### A screen of crystals of space group I4/mmm by formation energy

We look for a crystal with a formation energy of -0.61 eV/atom, allowing 0.09 eV/atom, among 12 crystals of space group I4/mmm. One candidate at a time is calculated with r2SCAN in VASP. The following table collects the mean nearest-neighbour distance of the candidates from earlier calculations.

| candidate | mean nearest-neighbour distance (Å) |
|---|---|
| Ca4CCl4 | 2.7256 |
| LaO2 | 2.1428 |
| HfAu2 | 2.8949 |
| InAu3Bi2 | 2.8549 |
| Ca4CBr4 | 2.8037 |
| TiPt8 | 2.7292 |
| SrAg2Sn2 | 2.9459 |
| Al3Mo | 2.6694 |
| Ca4CI4 | 2.9455 |
| NbAl5Ni2 | 2.4911 |
| Ca2NbO4 | 2.0648 |
| Li6SeS2 | 2.4894 |

To choose among the candidates, we use what earlier results for crystals of space group I4/mmm show: a larger mean nearest-neighbour distance mostly comes with a higher formation energy. For Al3Mo, the first candidate, the calculated formation energy is -0.30 eV/atom. Since the result lies above the target, we turn to a crystal with a smaller mean nearest-neighbour distance. This is NbAl5Ni2, at 2.4911 Å, and it gives -0.57 eV/atom. At -0.57 eV/atom, the value for NbAl5Ni2 is close enough to -0.61 eV/atom, so the search is complete after two runs.